## Step by step: choosing the pressure for a wanted maximum zone-centre phonon frequency without LO shift in H2C4SN (P2_1/c)

In this example, the question is at which pressure the maximum zone-centre phonon frequency without LO shift of H2C4SN (P2_1/c) reaches 3239 cm⁻¹, within 2 cm⁻¹. To answer it, we run calculations with r2SCAN+D3(BJ) in the unnamed plane-wave code. You cannot pick any value you like here. Runs are possible at 0, 2, 4 and 6 GPa, and at no other settings.

The first calculation, at 0 GPa, gives 3225 cm⁻¹. The first run already used a setting at the end of the range, and its value came out too low. That leaves only the settings on one side of it, so the next run uses 2 GPa. It gives 3239 cm⁻¹. That is within the tolerance of the target, so the search is finished.